Using PET-OMAD-S in UPET, we calculate the longitudinal speed of sound of 14 crystals that contain tellurium one by one until one reaches 4.4 km/s, within 0.1 km/s.

The table below lists the volume per atom of each candidate, taken from earlier calculations.

```json
[
  {"candidate": "ZnHg3Te4 (P-4m2)", "volume per atom (Å³)": 32.9},
  {"candidate": "Pd2TeSe (P-6m2)", "volume per atom (Å³)": 19.5},
  {"candidate": "Li2Cu2TeSe (P4mm)", "volume per atom (Å³)": 17.0},
  {"candidate": "ScNbGe2Te8 (Cm)", "volume per atom (Å³)": 27.6},
  {"candidate": "Hg3Te2S (I-4m2)", "volume per atom (Å³)": 31.3},
  {"candidate": "Zn2TeS (P-4m2)", "volume per atom (Å³)": 23.4},
  {"candidate": "MgCd2Te2S (I-4m2)", "volume per atom (Å³)": 30.5},
  {"candidate": "Zn3TeS2 (Cmc2_1)", "volume per atom (Å³)": 21.8},
  {"candidate": "Pt2TeS (Fmmm)", "volume per atom (Å³)": 22.1},
  {"candidate": "TaNbTe8 (P422)", "volume per atom (Å³)": 28.8},
  {"candidate": "Zn4Te3Se (R3m)", "volume per atom (Å³)": 26.6},
  {"candidate": "Zn3SnTe4 (P4/mmm)", "volume per atom (Å³)": 24.8},
  {"candidate": "ZnBeCdTe3 (P3m1)", "volume per atom (Å³)": 28.0},
  {"candidate": "Ca2YInTe5 (P2_1)", "volume per atom (Å³)": 31.0}
]
```

For crystals that contain tellurium, previous results suggest a simple guide: where the volume per atom is larger, the longitudinal speed of sound is mostly lower. The candidates are picked with this in mind.

The first candidate is Zn4Te3Se, with a longitudinal speed of sound of 3.8 km/s. That is too low, so the next candidate has a smaller volume per atom: Zn3TeS2, with 21.8 Å³. It gives 4.6 km/s. A straight line through the last two results puts the target at a volume per atom of about 23.0 Å³. Of the candidates left, Zn2TeS comes nearest (23.4 Å³), and it gives 4.4 km/s. This crystal meets the target of 4.4 km/s, and the search stops after three runs.